Using r2SCAN in the unnamed plane-wave code, we search for the biaxial strain in the (001) plane at which SiO2 (rutile) has a volume per atom of 7.61 Å³, to within 0.01 Å³. Calculations are available only at -1.5, -1, -0.5 and 0 %.

Starting at 0 %, we obtain 7.79 Å³. It is known that stretching a crystal usually gives it more volume. As the result was too high, the search moved to -1 % and obtained 7.67 Å³.

From the last two runs, a linear estimate puts the target at about -1.50 %. The closest available setting is -1.5 %, which gives 7.62 Å³. The result meets the target of 7.61 Å³ within the tolerance, ending the search after three runs.